Target elastic constant C11 among crystals of four elements

I look among 12 crystals of four elements for one with an elastic constant C11 of 453.9 GPa within 10.0 GPa, calculating each candidate in turn with vdW-DF-cx in SIESTA.

The table gives the formation energy of each candidate, taken from earlier calculations.

| candidate | structure | formation energy (eV/atom) |
|---|---|---|
| LiTiAlPd | F-43m | -0.5546 |
| GePbSeS | R3m | -0.5387 |
| LiHfAlPd | F-43m | -0.5699 |
| Sc2AlGaN4 | P4/mmm | -1.5673 |
| AlCdSbSe | R3m | -0.3822 |
| Sc2GaInS6 | R3 | -1.4790 |
| BaNb2PbO6 | Fm-3m | -2.7143 |
| ZnPbSeS | R3m | -0.6370 |
| LiBiSO | P4/nmm | -1.2594 |
| Al3CuP2Se2 | P-4m2 | -0.5848 |
| TiZnCu2S4 | I-42m | -0.9054 |
| SrCdSnH2 | P3m1 | -0.4021 |

In earlier results for crystals of four elements, the elastic constant C11 mostly falls as the formation energy rises, so a higher formation energy points to a lower elastic constant C11. I picked candidates on that basis. The first candidate is LiTiAlPd, with an elastic constant C11 of 176.9 GPa. To bring the value up, I pick Sc2AlGaN4, with a lower formation energy (-1.5673 eV/atom), and get 455.6 GPa. It matches the target of 453.9 GPa, so the search ends with this crystal.